Finding a crystal with a given electron affinity among films with (11-20) faces that contain nitrogen

Here is our question. Which of 8 films with (11-20) faces that contain nitrogen has an electron affinity of 5.3 eV, within 0.1 eV? We calculate the electron affinity for one candidate at a time, using LDA in CP2K. Before these calculations, the structures were relaxed. The method used for that step was PBE. We already know the band gap for every candidate from earlier calculations. Here they are.

| candidate | crystal structure | film | band gap (eV) |
|---|---|---|---|
| CdGeN2(11-20) | R3m | 5.0 Å | 0.285 |
| ScGaN2(11-20) | P3m1 | 6.8 Å | 1.912 |
| AlGaInN3(11-20) | P3m1 | 6.6 Å | 1.052 |
| YSc2AlN4(11-20) | R3m | 6.4 Å | 1.218 |
| MgSnN2(11-20) | P-6m2 | 3.7 Å | 0.285 |
| ScAlN2(11-20) | P3m1 | 10.0 Å | 2.229 |
| GaAlN2(11-20) | P3m1 | 7.9 Å | 2.022 |
| AlN(11-20) | P6_3/mmc | 9.9 Å | 2.094 |

Here is a useful pattern from earlier results. Among films with (11-20) faces that contain nitrogen, the electron affinity is mostly smaller when the band gap is larger. This guides the search. The first candidate is ScGaN2(11-20). Its electron affinity comes out as 2.8 eV. The value lies below the target. The next candidate should have a smaller band gap. CdGeN2(11-20) has 0.285 eV, and it gives 5.3 eV. This crystal is the one we wanted. The search ends after two runs.